Which pressure gives ZrO2 (P4_2/nmc) a density of 6.1 g/cm³, within 0.1 g/cm³? Runs with PBEsol in VASP are carried out until this is settled. The setup permits calculations at 0, 5, 10, 15 and 20 GPa, and no other values can be chosen.

The run at 5 GPa serves as a starting point and gives 6.3 g/cm³.

It is known that pressure raises the density. With the present value too high, the search therefore continues with 0 GPa, and the result is 6.1 g/cm³.

This result lies within the tolerance of the target, and the search ends here.